### Si3GeO8 (P-4m2) and the pressure needed for a target mean nearest-neighbour distance

To find where the mean nearest-neighbour distance of Si3GeO8 (P-4m2) comes to 1.5901 Å, within 0.0020 Å, we vary the pressure and calculate each setting with SevenNet-0 in SevenNet. Only the settings 0, 3, 6 and 9 GPa are available for calculation.

Starting at 6 GPa, we get 1.6008 Å. So far the result is too high, and physics points the way: pressure usually brings the atoms closer together. The search therefore tries 9 GPa and obtains 1.5913 Å. This one is within the tolerance, and the search finishes.